A prescribed change in volume per atom for KAlMo2O8 (P-3m1) and the pressure required to reach it

The following question is considered: at which pressure is a change in volume per atom of −4.297 % obtained for KAlMo2O8 (P-3m1), within 0.400 %? It is answered by calculations with PBEsol in VASP. The settings open to calculation are restricted to 1.5, 3, 4.5 and 6 GPa.

A value of −9.229 % results from the first run, at 4.5 GPa. Because the value is too low and the direction of the required change is not yet known, a second calculation is performed at 6 GPa. The result is −11.130 %. A straight line drawn through the last two points meets the target at about 0.6 GPa. The next run is carried out at the nearest available setting, 1.5 GPa, with the result −4.021 %. With this result the target of −4.297 % is reached within the tolerance, and the search is ended.